The goal is a volume per atom of 21.104 Å³, within 0.020 Å³, for Ga5InAsP5 (P3m1). The setting to adjust is the strain along [0001] under uniaxial stress, and each run uses PET-MAD-S 1.6+D3(BJ) in UPET 0.3.1. For this exercise, the available settings are limited to -1, 0, +1 and +2 %.

The first run, at 0 %, gives 21.219 Å³. So far the result is too high, and it is known that stretching a crystal usually gives it more volume. The search therefore continues with -1 % and obtains 21.091 Å³.

So the answer is -1 %, where the value is 21.091 Å³. It took two runs to reach 21.104 Å³. For exactly 21.104 Å³, interpolation between the runs gives a setting of about -0.90 %.